In this exercise, the strain along a shortest lattice vector under uniaxial stress is varied until the band gap of PdPtSe2S2 (single layer) lies within 0.01 eV of 1.20 eV. The band gap is calculated with PBEsol in VASP. For this exercise, the available settings are limited to 0, +0.75, +1.5 and +2.25 %.

The first run, at 0 %, gives 1.23 eV. Since the starting setting was an extreme one and its result came out too high, the search can only move in one direction. Trying +1.5 % gives 1.14 eV. A straight line through the last two runs reaches the target at about +0.50 %. The nearest available setting is +0.75 %, which gives 1.20 eV. That is close enough to 1.20 eV to lie within the tolerance, so the search stops after three runs.